Using MEAM in LAMMPS 22 Jul 2025, I looked for the biaxial strain in the (010) plane at which the volume per atom of FeCo (Cmm2) equals 12.04 Å³ to within 0.03 Å³. The settings available to me were limited to 0, +1.5, +3 and +4.5 %.

My first run, at +1.5 %, gives 11.62 Å³. So far the value was too low. It is well established that stretching a crystal usually gives it more volume, so the next setting to try was +3 %, and it gave 11.83 Å³.

The linear estimate from the last two runs is about +4.5 %. The nearest setting I can use is +4.5 %, which gives 12.04 Å³. Since this is within the tolerance, there was no need for another run.